The task is to find which of 12 crystals that contain sulfur has a phonon-limited resistivity at 300 K of 50.9 μΩ cm, within 1.0 μΩ cm. The phonon-limited resistivity at 300 K is calculated with r2SCAN in the unnamed code, one candidate at a time. The following table gives, for each candidate, the Drude plasma energy obtained in earlier calculations.

| candidate | structure | Drude plasma energy (eV) |
|---|---|---|
| La3Sb2S | P-3m1 | 2.86 |
| LaS | rock salt | 5.82 |
| Sc2GeS | R-3m | 2.85 |
| ScS | rock salt | 6.68 |
| TiS | NiAs type | 3.32 |
| Sc3Sb2S | P-3m1 | 3.23 |
| Lu3Sb2S | P-3m1 | 3.53 |
| Zr2S | P6_3/mmc | 2.73 |
| NiS | NiAs type | 4.47 |
| YS | rock salt | 6.89 |
| NbS | WC type | 6.13 |
| VS | WC type | 4.60 |

Earlier results for crystals that contain sulfur show that those with a higher Drude plasma energy mostly have a lower phonon-limited resistivity at 300 K. This guides the choice of the next candidate. We begin with La3Sb2S and obtain 47.6 μΩ cm. To bring the value up, we move to a lower Drude plasma energy and take Zr2S, at 2.73 eV. The calculation gives 50.8 μΩ cm. This crystal is therefore the one we were looking for.